## Search among crystals of two elements for a given Young's modulus

Among 11 crystals of two elements, one with a Young's modulus of 118.82 GPa, within 5.00 GPa, was sought by calculating candidates in sequence with LAMMPS 22 Jul 2025 and MEAM.

Earlier calculations provide the following values of the volume per atom for the candidates.

```
candidate,structure,volume per atom (Å³)
NiCu3,Cu3Au type,11.57
CoNi2,C2/m,10.99
Ni3Pt,Cu3Au type,11.96
CoCu2,C2/m,11.71
MnCo3,Cmmm,11.25
FePd3,I4/mmm,14.24
TiN,rock salt,9.52
Fe5Ni,C2/m,11.70
Ni3Pd,P2_1/m,12.05
Fe2Ni,I4/mmm,11.61
CuAg,R-3m,14.71
```

Earlier results for crystals of two elements show that those with a larger volume per atom mostly have a lower Young's modulus, and I used this to guide the choice.

A first calculation for MnCo3 gave 142.75 GPa.

To bring the value down, I chose Fe2Ni, whose volume per atom is larger at 11.61 Å³. Its result was 163.60 GPa.

Against expectation, Fe2Ni moved the value away from the target, and the volume per atom is therefore not the whole story. As the result was above the target, the next candidate needed a larger volume per atom. Ni3Pt, with 11.96 Å³, gave 231.85 GPa.

Contrary to the rule, Ni3Pt took the value further from the target, which shows that the volume per atom alone does not decide. To bring the value down, I chose CuAg, whose volume per atom is larger at 14.71 Å³. Its result was 120.79 GPa.

That places the crystal within the tolerance, and the search among the candidates ended there.